Finding the biaxial strain in the (001) plane that gives Fe3O4 (Fd-3m) a chosen strain normal to the plane

In this search, the setting that changes is the biaxial strain in the (001) plane, and the goal is a strain normal to the plane of -1.01 % for Fe3O4 (Fd-3m), within 0.20 %. All runs use PBEsol in Quantum ESPRESSO. Only the following settings can be computed: -1.6, -0.8, +0.8 and +1.6 %.

The search opens at -0.8 %, with a result of 0.96 %. With the current result too high, physics offers a clear hint: a crystal that is stretched in a plane usually gets thinner across it. Following that hint, the search moves to +1.6 %, which gives -1.93 %.

The last two points, joined by a straight line, suggest about +0.84 %. So the next run is at +0.8 %, the nearest setting, with a result of -0.96 %. That result lies within the tolerance, and the search ends here, after three runs.